## Target mean nearest-neighbour distance for Zr2HfSeS5 (P3m1): scan of shear strain between [1-100] and [11-20]

The mean nearest-neighbour distance of Zr2HfSeS5 (P3m1) is to reach 2.539 Å within 0.001 Å. The shear strain between [1-100] and [11-20] needed is found by calculations with PET-OMat-S+D3(BJ) in UPET. Only the settings 0, +2.25, +4.5 and +6.75 % are available for runs.

Starting at 0 %, the result is 2.565 Å.

With the value from the extreme setting too high, the search moves inward to +2.25 %, which gives 2.556 Å.

A straight line through the last two runs reaches the target at about +6.5 %. The nearest available setting, +6.75 %, gives 2.539 Å.

That matches 2.539 Å within tolerance, and the search stops here, after three runs.

Each run above, listed in sequence:

```
strain (%)	mean nearest-neighbour distance (Å)
0	2.565
2.25	2.556
6.75	2.539
```